At which thickness of a film with (110) faces does YScN2 (P4/mmm) attain an electron affinity of 3.17 eV, to within 0.01 eV? This was determined from PBE calculations performed with VASP. Calculations are available only at the following settings: 7.1, 11.8, 16.6 and 21.3 Å.

The first run, at 11.8 Å, gives 3.11 eV.

The value falls short of the target. To establish the direction of change, a second calculation was performed at 21.3 Å, yielding 3.17 eV.

With the target of 3.17 eV reproduced within the tolerance, the search is complete.